Candidates: 12 crystals of three elements. Target minimum direct gap 0.78 eV ± 0.10 eV. One calculation per candidate, r2SCAN, the unnamed code. Before the runs, all structures had been relaxed with PBE.

Mean atomic mass of each candidate, already known:

| candidate | mean atomic mass (u) |
|---|---|
| Si2PbN4 (Cc) | 45.63 |
| Li7SbO6 (R3) | 19.02 |
| CoAgO2 (P6_3/mmc) | 49.70 |
| CdRh2O4 (spinel) | 54.60 |
| KGaF4 (I-4m2) | 30.80 |
| KSbO3 (R-3) | 41.77 |
| Al5P3N2 (R3m) | 25.58 |
| GeSnO4 (P2_1) | 42.56 |
| Cd3HgO4 (C2/m) | 75.23 |
| Li6BiSb (P-6m2) | 46.55 |
| HfSi2N4 (Cc) | 41.53 |
| SrZrO3 (I4/mcm) | 45.37 |

For crystals of three elements, earlier results give a trend: where the mean atomic mass is higher, the minimum direct gap is mostly smaller. The choice of candidates follows this.

1. Began with Li6BiSb, which gives 1.79 eV.
2. Above target. The next candidate, CdRh2O4, has a higher mean atomic mass of 54.60 u and returns 1.21 eV.
3. Too high, so the search moves to a higher mean atomic mass. Cd3HgO4, with 75.23 u, gives 0.77 eV.

This crystal fits. No further candidates checked.